In this example we have 14 crystals of three elements and want to find one whose band gap is 0.63 eV, within 0.10 eV. The band gap is calculated for one candidate at a time, using PBEsol in GPAW 26.7.0. It is important to know that the atomic positions and cell shapes came from an earlier relaxation with r2SCAN. To guide the search, we use the mean atomic mass, which is already known for every candidate and is listed in the following table.

\begin{tabular}{lr}
\hline
candidate & mean atomic mass (u) \\
\hline
ZrPdTe4 (P-3m1) & 118.01 \\
HfSiO4 (P-4m2) & 45.10 \\
Al5GaAs6 (Pmm2) & 54.51 \\
In3SbAs2 (Cm) & 102.68 \\
Be3CoO4 (I-42m) & 18.75 \\
HgRhPb4 (I422) & 188.72 \\
Ga3As2P (Cm) & 65.00 \\
ZnBe2Br6 (C222) & 62.54 \\
SrCu2O2 (I4\_1/amd) & 49.34 \\
GaIrRe6 (P4/mmm) & 172.40 \\
Y2Mg3As4 (P-43m) & 61.16 \\
NbBiO4 (P-1) & 60.98 \\
Mg2SiO4 (Pnma) & 20.10 \\
GaIn3P4 (Cm) & 67.26 \\
\hline
\end{tabular}

Earlier work on crystals of three elements shows a trend that helps here, since a higher mean atomic mass tends to come with a smaller band gap. Following this trend, we can pick the next candidate more sensibly.

The first candidate is HgRhPb4, and the calculation gives a band gap of 0.00 eV. To bring the value up toward the target, we pick a crystal with a lower mean atomic mass, namely ZrPdTe4 with 118.01 u. It yields 0.00 eV. Since the result is too low, the next candidate should have a lower mean atomic mass. In3SbAs2, at 102.68 u, gives 0.00 eV. The result is too low. Following our rule, we turn to GaIn3P4, which has a lower mean atomic mass of 67.26 u, and obtain 0.57 eV. With this result we have found the crystal we were after, and no further calculations are needed. In total, the search for 0.63 eV took four runs.